**Biaxial strain in the (001) plane as a means of adjusting the volume per atom of Co3Ni3Pt2 (P-4m2)**

We searched for the biaxial strain in the (001) plane at which the volume per atom of Co3Ni3Pt2 (P-4m2) equals 12.098 Å³ to within 0.010 Å³. All runs used CHGNet 0.3.0 as implemented in the chgnet package. No setting other than -2, -1, 0, +1 and +2 % is accessible to the calculations.

The starting point was 0 %, which gave 12.148 Å³. So far the result is too high. It is known that stretching a crystal usually gives it more volume. The search therefore moves to -2 %. There the value is 12.037 Å³. A straight line through the last two runs reaches the target at about -0.9 %. The nearest available setting is -1 %, which gave 12.096 Å³. This run, at -1 %, gave 12.096 Å³ and met the target. In total, the search took three runs.